# Matching a target elastic constant C13 among crystals that contain magnesium

The search covers 12 crystals that contain magnesium. The goal is an elastic constant C13 of 25.3 GPa, within 2.0 GPa. Each candidate is calculated in turn with r2SCAN in the unnamed plane-wave code.

For each candidate, the formation energy is already known from earlier calculations. The values follow.

| candidate | structure | formation energy (eV/atom) |
|---|---|---|
| MgHgS2 | P4/mmm | −0.835 |
| MgZn2S3 | P3m1 | −1.206 |
| MgZn2O3 | P6_3mc | −2.043 |
| MgZn2O3 | P3m1 | −2.043 |
| MgWN2 | P6_3/mmc | −1.075 |
| MgInAsSe | R3m | −0.870 |
| MgZn2Se3 | P3m1 | −1.039 |
| BaSr2MgGe2O8 | P-3m1 | −2.709 |
| MgZn2Te3 | P3m1 | −0.712 |
| MgGa2Se4 | I-4 | −0.939 |
| MgCd5SeS5 | P31m | −0.949 |
| Ca3MgO4 | P4/mmm | −3.068 |

Among crystals that contain magnesium, those with a higher formation energy mostly have a lower elastic constant C13. Earlier results show this. The search uses it.

The first calculation, for MgGa2Se4, gives 32.4 GPa. This is above the target. A candidate with a higher formation energy is needed, and MgZn2Te3 (−0.712 eV/atom) is chosen. It gives 26.6 GPa. MgZn2Te3 gives 26.6 GPa, which meets the target of 25.3 GPa. The search needed two runs.